Question: at what share of In replaced by Ga does the Young's modulus of InN (zinc blende) reach 155.8 GPa, within 6.0 GPa? I answered this with PBE calculations in VASP. Only 0, 25, 50, 75 and 100 % can be run, and nothing in between.

At 100 % the result is 256.6 GPa.

Too high at the extreme setting means the remaining settings are all on one side. The next run uses 75 % and returns 215.7 GPa.

From a linear estimate the target lies at about 38 %, so next is 50 %, the closest available. It gives 184.0 GPa.

Fitting a line through the last two results puts the target near 28 %. I ran the nearest setting, 25 %: 158.0 GPa.

This meets the target within the tolerance. Total: four runs.